Calculations with LDA in GPAW are used to find the strain along [001] under uniaxial stress at which B4SbAsP2 (Pmm2) has a volume per atom of 13.29 Å³. A deviation of up to 0.02 Å³ is accepted. A run can be set up at -1, 0, +1 and +2 %, but not at any other setting.

The search starts at 0 %. The result is 13.16 Å³. The current result is too low, and stretching a crystal usually gives it more volume. The search therefore continues with +2 %, which gives 13.32 Å³. The target is enclosed by the runs at 0 % and +2 %. The next run, at +1 %, lies between them and gives 13.24 Å³. No available setting meets the target. The neighbouring settings +1 % and +2 % give results on either side of 13.29 Å³, but both miss the tolerance. Closest is +2 %, at 13.32 Å³. Linear interpolation puts the target at about +1.6 %.